## Finding the biaxial strain in the (10-10) plane that gives Ti3Al2Mo3C4 (P3m1) a set strain normal to the plane

The biaxial strain in the (10-10) plane is sought at which the strain normal to the plane of Ti3Al2Mo3C4 (P3m1) comes to −1.14 % (tolerance 0.10 %). Method: PBE in VASP 6.6.1. The search is restricted to the settings -2, -1, +1 and +2 %.

Start at −1 %, which gives 0.64 %. The current value is too high. As a crystal that is stretched in a plane usually gets thinner across it, +1 % is the setting to try next. It gives −0.58 %.

A linear estimate puts the target at about +1.9 %, so +2 % is next and gives −1.11 %. The target of −1.14 % is met within the tolerance, and the search stops here.

Each run described so far appears below, first to last.

| strain (%) | normal strain (%) |
|---|---|
| −1 | 0.64 |
| 1 | −0.58 |
| 2 | −1.11 |